Among 12 crystals that contain zinc, we look for a Debye temperature of 398.4 K within 10.0 K, calculating one candidate after another with MACE-MPA-0 in MACE 0.3.16. Below is the mean nearest-neighbour distance of each candidate, as obtained in earlier calculations.

```
candidate	structure	mean nearest-neighbour distance (Å)
Li4ZnRh2Pb	R3m	2.598
MgZnSe2	Cm	2.522
ZrZnB2O6	R-3	1.540
Sc3Zn2GaO8	R-3m	2.048
ZnIn4CuO8	F-43m	2.098
Zn3Te2Se	P3m1	2.586
Zn2CdTe2S	Cm	2.517
ZnO	zinc blende	2.006
Mg3Zn3TeSe3S2	Pm	2.477
Zn6TeSe3S2	Pm	2.429
Sc4ZnCdO8	R3m	2.047
Mg2ZnHgS4	I-42m	2.422
```

In earlier results for crystals that contain zinc, the mean nearest-neighbour distance and the Debye temperature mostly moved in opposite directions, with a larger mean nearest-neighbour distance matching a lower Debye temperature. This informs which candidate comes next. The first result, for Sc3Zn2GaO8, is 568.1 K. Too high. The next choice is Zn6TeSe3S2, whose mean nearest-neighbour distance of 2.429 Å is larger, and its result is 263.9 K. To raise the value, the next candidate has a smaller mean nearest-neighbour distance. This is ZnIn4CuO8 at 2.098 Å, giving 394.7 K. The result is close enough to 398.4 K, and this crystal completes the search.